### Effective electron mass of Cs2InAgCl6 (Fm-3m) as a function of biaxial strain in the (001) plane

This search uses PBEsol in VASP to find out at which biaxial strain in the (001) plane the effective electron mass of Cs2InAgCl6 (Fm-3m) comes to 0.270 mₑ, within 0.007 mₑ. Runs can be done only at 0, +1.5, +3 and +4.5 %, and at no other settings.

Run one is at 0 % and comes out at 0.255 mₑ.

Run one used an extreme setting, and its value was too low. That leaves settings on one side only, and +1.5 % comes next, giving 0.273 mₑ. That is within tolerance of the target, so the search stops here after two runs.